Target: a Poisson's ratio of 0.1131 ± 0.0008 for Be (hcp). Setting varied: pressure. Method: PET-OMAD-S, run in UPET. Only the settings 0, 1.5, 3, 4.5 and 6 GPa are available for runs.

The search starts at 1.5 GPa, which gives 0.1001. Since the value is too low and the direction is not yet known, the next run is at 3 GPa. It gives 0.1064.

A straight line through the last two runs reaches the target at about 4.6 GPa. The nearest available setting is 4.5 GPa, which gives 0.1106. Drawing a straight line through the last two results puts the target near 5.4 GPa. The run at 6 GPa, the nearest setting, gives 0.1127. The target 0.1131 is met within the tolerance, and the search ends.

The runs above, listed in the order in which they were carried out:

```
pressure (GPa),Poisson's ratio
1.5,0.1001
3,0.1064
4.5,0.1106
6,0.1127
```